Our target is a band gap of 1.927 eV, with a tolerance of 0.100 eV, somewhere among 11 crystals that contain hafnium. We calculate the candidates one by one with r2SCAN in VASP. The table below lists the formation energy of every candidate, as known from earlier calculations.

```
candidate          formation energy (eV/atom)
HfMoCN (P-6)                           -0.777
Ba3HfTi2O9 (P4mm)                      -3.541
HfTiW2Mo2 (Imm2)                       -0.073
Zr3HfSe7S (C2)                         -1.466
Sr3HfTa2O9 (Cmmm)                      -3.333
HfZnCu2Se4 (I-4)                       -0.757
HfSnPb2O6 (I4mm)                       -2.240
Zr3HfS8 (Amm2)                         -1.569
Hf5S2N5 (C2/m)                         -1.869
YSc3ZrHfO10 (Cm)                       -3.855
Zr2HfTiN2 (Amm2)                       -1.403
```

The search is guided by a trend seen in earlier results for crystals that contain hafnium. Those with a higher formation energy mostly have a smaller band gap. For the first candidate, Hf5S2N5, the calculation gives 0.000 eV. Too low, so we choose a lower formation energy. The next candidate is Sr3HfTa2O9 (-3.333 eV/atom), which gives 0.000 eV. The target lies above this result, so the search continues with YSc3ZrHfO10, which has a lower formation energy of -3.855 eV/atom. It yields 5.021 eV. Fitting a straight line to the last two results places the target at a formation energy of about -3.533 eV/atom. Ba3HfTi2O9, at -3.541 eV/atom, is the closest of those left, and its result is 2.221 eV. At this point the search has run out of useful candidates. Based on what we have computed and on the rule we followed, the wanted crystal should have its formation energy somewhere between -3.541 eV/atom and -3.333 eV/atom. None of the remaining candidates does. The closest we came was Ba3HfTi2O9, with 2.221 eV.